There are 11 crystals of four elements to choose from. We look for one with a minimum direct gap of 1.0 eV, within 0.1 eV, calculating one candidate at a time with HSEsol in VASP. A separate relaxation with r2SCAN+D3(BJ) supplied the crystal structures.

The table below lists the mean atomic masses of the candidates, which are already known.

```
candidate,structure,mean atomic mass (u)
Hf2TiSe3S3,Cm,82.0
Bi5SbTe7Se2,P3m1,147.9
Hf2Sn2Se3S5,Pm,82.6
SbAs5Te7Se2,P3m1,103.2
GeSnBi4Se8,Cm,118.5
MgCdSnO3,P4mm,50.6
Zr2Sn2Se3S5,Pm,68.1
Sc5SbTe7Se2,P3m1,93.2
CuBiSeCl2,Cmcm,84.5
BiSb3Te3Se3,R3m,119.4
GaTlTeSe,R3m,120.2
```

Among crystals of four elements, a higher mean atomic mass has in earlier results mostly gone together with a smaller minimum direct gap. The search draws on this tendency.

A first calculation for Zr2Sn2Se3S5 gives a minimum direct gap of 1.2 eV.

Too high a result points to a crystal with a higher mean atomic mass. The choice is Hf2TiSe3S3, with 82.0 u. It yields 1.0 eV.

This value is close enough to the target of 1.0 eV. The search among the crystals ends here.